Finding the strain along [0001] under uniaxial stress that gives ZrHfPb2O6 (R3m) a desired density

Suppose we need the density of ZrHfPb2O6 (R3m) to be 8.977 g/cm³, within 0.005 g/cm³. Calculations with PET-OMAD-S in UPET tell us which strain along [0001] under uniaxial stress achieves this. Calculations are available only at the following settings: -0.8, 0, +0.8 and +1.6 %.

A first calculation at 0 % yields 9.049 g/cm³. With the result too high, we can rely on a simple physical fact: stretching a crystal usually lowers its density. The setting that this suggests next is +1.6 %, and it gives 8.978 g/cm³. This is within the tolerance, so the search ends here after two runs.